Which of 14 crystals that contain oxygen has a longitudinal speed of sound of 4.255 km/s, within 0.100 km/s? The longitudinal speed of sound is calculated for one candidate at a time, with r2SCAN in the unnamed code.

Values of the volume per atom from earlier calculations are available for all candidates and are listed below.

```
candidate         structure  volume per atom (Å³)
CdO                wurtzite                  16.2
BaGeO3     cubic perovskite                  12.0
TaAgO3     cubic perovskite                  12.4
Zn2CdO3              Cmc2_1                  13.1
LaWO4                  Cmmm                  14.4
BaSiO3     cubic perovskite                  10.9
GdSiO                  R-3m                  17.8
BaTiO3     cubic perovskite                  12.7
KTaO3      cubic perovskite                  12.7
CaGeO3     cubic perovskite                  10.4
ZnCdO2                   Cm                  13.8
CdBiO3                   R3                  14.4
LiTaO3     cubic perovskite                  12.1
Y2CuO4               I4/mmm                  12.3
```

The choice is guided by earlier results for crystals that contain oxygen, which show that those with a larger volume per atom mostly have a lower longitudinal speed of sound. Starting with LaWO4, the longitudinal speed of sound is found to be 5.724 km/s. The value is above the target, which points to a larger volume per atom. Accordingly, CdO (volume per atom 16.2 Å³) is calculated and gives 4.292 km/s. This agrees with the target of 4.255 km/s within the tolerance, which identifies the crystal sought after two runs.